Among 9 crystals of space group Pm, which one has a Young's modulus of 152.30 GPa, to within 7.00 GPa? Each candidate is calculated in turn with PET-OMAD-S, using UPET.

The following table gives the mean nearest-neighbour distance for each candidate, as found in earlier calculations.

```
candidate    mean nearest-neighbour distance (Å)
Pb6Te2Se3S                                 3.049
ZrTi3Si4                                   2.497
Nb2PtIrMo4                                 2.562
AlGa4In3As8                                2.492
ZrTiV2Si4                                  2.459
Y2Al3Ga3N8                                 1.931
Al2Ga2SbN3                                 1.969
Sr3CaBr2N2                                 2.677
Ti2PtMoSi4                                 2.445
```

Previous work on crystals of space group Pm shows that a larger mean nearest-neighbour distance mostly comes with a lower Young's modulus, which gives us a sensible order in which to try the candidates. For Pb6Te2Se3S, the first candidate, the calculated Young's modulus is 59.09 GPa. Since the value is too low, we try Sr3CaBr2N2, whose mean nearest-neighbour distance is smaller at 2.677 Å. The result is 77.59 GPa. This is too low, so the next candidate should have a smaller mean nearest-neighbour distance: Ti2PtMoSi4, with 2.445 Å. It gives 149.15 GPa. The target of 152.30 GPa is met within the tolerance, so this is the crystal we wanted.